Among 8 point defects in crystals that contain cadmium, which reaches a maximum gap near the Fermi level of 0.42 eV to within 0.04 eV? Calculations with SIESTA at the optB88-vdW level, one crystal at a time, decide it.

The table lists the change in volume per atom of each candidate, taken from earlier calculations.

<table>
<tr><th>candidate</th><th>crystal structure</th><th>defect</th><th>change in volume (%)</th></tr>
<tr><td>ZnCdHgS3</td><td>P3m1</td><td>Mn-doped, +2% biaxial strain in the (0001) plane, cell of 24 atoms</td><td>0.0</td></tr>
<tr><td>CdHgS2</td><td>R3m</td><td>Cu-doped, cell of 28 atoms</td><td>-2.7</td></tr>
<tr><td>ZnCdO2</td><td>P3m1</td><td>La-doped, cell of 36 atoms</td><td>2.3</td></tr>
<tr><td>MgZnCdS3</td><td>P3m1</td><td>Hg-doped, cell of 36 atoms</td><td>0.1</td></tr>
<tr><td>Cd6Se5S</td><td>P3m1</td><td>As-doped, cell of 36 atoms</td><td>-0.1</td></tr>
<tr><td>Zn2Cd3Te5</td><td>Imm2</td><td>10% Cl</td><td>-0.4</td></tr>
<tr><td>CdSiP2</td><td>I-42d</td><td>Pb-doped, cell of 40 atoms</td><td>1.7</td></tr>
<tr><td>MgZn2CdS4</td><td>R3m</td><td>In-doped, cell of 32 atoms</td><td>2.9</td></tr>
</table>

Earlier results for point defects in crystals that contain cadmium show that those with a larger change in volume per atom mostly have a larger maximum gap near the Fermi level, which guides the choice.

The first candidate is Zn2Cd3Te5 with 10% Cl, with a maximum gap near the Fermi level of 0.24 eV. Below the target, hence Hg-doped MgZnCdS3 next, whose change in volume per atom of 0.1 % is larger. Result: 1.49 eV. A straight line through the last two results puts the target at a change in volume per atom of about -0.3 %. Closest among those left is As-doped Cd6Se5S (-0.1 %), which gives 0.40 eV. The target, 0.42 eV, is met within tolerance, so the search ends with this crystal after three runs.